At which strain along [001] under uniaxial stress does the density of TaW3Si8 (I4/mmm) reach 9.45 g/cm³, within 0.01 g/cm³? Calculations with PBE in the unnamed plane-wave code answer this question. Runs are restricted to 0, +1, +2 and +3 %, and no intermediate settings can be computed.

At +2 %, the first run gives 9.40 g/cm³. It is known that stretching a crystal usually lowers its density. As the current value is too low, the next setting is 0 %, and it gives 9.52 g/cm³. The last two runs, joined by a straight line, point to about +1.2 %. Taking the nearest setting, +1 %, gives 9.46 g/cm³. With this, the search is complete after three runs.

For reference, the complete set of runs is tabulated here in chronological order.

```
strain (%)  density (g/cm³)
2                      9.40
0                      9.52
1                      9.46
```